**Which of the copper-doped crystals has the wanted substitution energy**

We look for a crystal with a substitution energy of 0.417 eV, allowing 0.080 eV, among 13 copper-doped crystals. One candidate at a time is calculated with r2SCAN in VASP.

The following table collects the distance to the site's neighbours of the candidates from earlier calculations.

| candidate | crystal structure | defect | mean distance to neighbours (Å) |
|---|---|---|---|
| CaPt2 | cubic Laves | Cu-doped, cell of 24 atoms | 2.634 |
| TiNiSi4 | P4/mmm | Cu-doped, cell of 24 atoms | 2.392 |
| NaZnSb | P4/nmm | Cu-doped, cell of 24 atoms | 2.732 |
| NiF2 | rutile | Cu-doped, cell of 24 atoms | 2.026 |
| CaCo2As2 | I4/mmm | Cu-doped, cell of 25 atoms | 2.426 |
| IrRu5 | R32 | Cu-doped, cell of 24 atoms | 2.675 |
| Pd | fcc | Cu-doped, cell of 27 atoms | 2.730 |
| PdSe2 | Pa-3 | Cu-doped, cell of 24 atoms | 2.611 |
| SiS2 | I-42d | Cu-doped, cell of 24 atoms | 2.213 |
| AlB2 | P6/mmm | Cu-doped, cell of 24 atoms | 2.384 |
| CrAgSe2 | R3m | Cu-doped, cell of 28 atoms | 2.547 |
| PtIrMo6 | Pm-3 | Cu-doped, cell of 32 atoms | 2.734 |
| Ta2Al5Ag | P4/mmm | Cu-doped, cell of 32 atoms | 2.784 |

To choose among the candidates, we use what earlier results for copper-doped crystals show: a larger distance to the site's neighbours mostly comes with a lower substitution energy.

We begin with Cu-doped TiNiSi4. Its substitution energy comes out as 1.574 eV. That is too high, so the next candidate has a larger distance to the site's neighbours: Cu-doped PdSe2, with 2.611 Å. It gives 0.395 eV. The search ends with this crystal, after two runs.